Density of GaAs (zinc blende) as a function of pressure

The question is which pressure gives GaAs (zinc blende) a density of 5.7 g/cm³, allowing 0.1 g/cm³. It is settled by r2SCAN calculations in VASP 6.6.1. Of all possible settings, only 0, 1.5, 3 and 6 GPa are covered by calculations.

The first run, at 0 GPa, gives 5.3 g/cm³. At this point the value is too low. From physics, pressure raises the density, so 1.5 GPa comes next, with a result of 5.4 g/cm³. A straight line through the last two runs reaches the target at about 6.0 GPa. The nearest available setting is 6 GPa, which gives 5.7 g/cm³. Here the result is close enough to 5.7 g/cm³ to fall within the tolerance, which ends the search.

Listed in order of execution, the runs are as follows.

| pressure (GPa) | density (g/cm³) |
|---|---|
| 0 | 5.3 |
| 1.5 | 5.4 |
| 6 | 5.7 |